The task is to find, among 11 crystals that contain tantalum, one with a formation energy of -0.65 eV/atom within 0.10 eV/atom. Candidates are calculated one after another using LAK in VASP 6.6.1.

From previous calculations we already know the mean nearest-neighbour distance of each candidate. These values are collected in the following table.

```json
[
  {"candidate": "TaWSi2Ge2", "structure": "Cmmm", "mean nearest-neighbour distance (Å)": 2.6821},
  {"candidate": "TaNbCN", "structure": "R3m", "mean nearest-neighbour distance (Å)": 2.2041},
  {"candidate": "Li2TaNbO6", "structure": "R3", "mean nearest-neighbour distance (Å)": 1.9608},
  {"candidate": "TaNb3C4", "structure": "Pm-3m", "mean nearest-neighbour distance (Å)": 2.2536},
  {"candidate": "TaNbIn2O8", "structure": "P2", "mean nearest-neighbour distance (Å)": 1.9783},
  {"candidate": "Ba2TaAlO6", "structure": "P4/mmm", "mean nearest-neighbour distance (Å)": 2.1492},
  {"candidate": "TaRuBi", "structure": "half-Heusler", "mean nearest-neighbour distance (Å)": 2.7506},
  {"candidate": "TaB2", "structure": "I4_1/amd", "mean nearest-neighbour distance (Å)": 1.9961},
  {"candidate": "LaTaO4", "structure": "Cmmm", "mean nearest-neighbour distance (Å)": 2.0647},
  {"candidate": "TaW3", "structure": "Cmmm", "mean nearest-neighbour distance (Å)": 2.7492},
  {"candidate": "Ta2Ge2SnC", "structure": "I-4m2", "mean nearest-neighbour distance (Å)": 2.3859}
]
```

In earlier results for crystals that contain tantalum, crystals with a larger mean nearest-neighbour distance have usually had a higher formation energy. The search makes use of this trend. Our first candidate, LaTaO4, gives -3.39 eV/atom. Too low. A larger mean nearest-neighbour distance should help, so TaWSi2Ge2 is next, with a mean nearest-neighbour distance of 2.6821 Å. It gives -0.05 eV/atom. To bring the value down, we pick a crystal with a smaller mean nearest-neighbour distance: TaNb3C4, at 2.2536 Å. This gives -0.65 eV/atom. That is within the tolerance, so the search ends here after three runs.